## Dependence of the uniaxial stress of ZrNiPt2Si4 (Pm) on strain along [001] under uniaxial stress

This section determines the strain along [001] under uniaxial stress for which the uniaxial stress of ZrNiPt2Si4 (Pm) is 2.0 GPa within 0.2 GPa. All runs use PBEsol in VASP. Runs are available at -2.4, -1.2, +1.2 and +2.4 % and at no intermediate or further settings.

A first run at -1.2 % results in -1.1 GPa. It is known that more stretching needs more tensile stress. With the current value too low, this points to +2.4 % as the next setting. The run gave 2.0 GPa. This is within the tolerance, so the search ends after two runs.